## Adjusting biaxial strain in the (0001) plane to reach a set band gap for La2O3 (P-3m1)

For La2O3 (P-3m1), the biaxial strain in the (0001) plane giving a band gap of 3.72 eV within 0.01 eV is sought by calculation (PBE+D3(BJ), CP2K). Settings that can be run are limited to -0.5, 0, +0.5 and +1 %.

Starting at 0 %, the result is 3.84 eV. Result too high, direction unknown from one point. Run at -0.5 % gives 3.87 eV. Moving the other way, to +0.5 %, gives 3.78 eV. Straight-line estimate: +1.17 %. Next run at the nearest available setting, +1 %. Result 3.72 eV. The target was 3.72 eV, and this result is within tolerance. Done.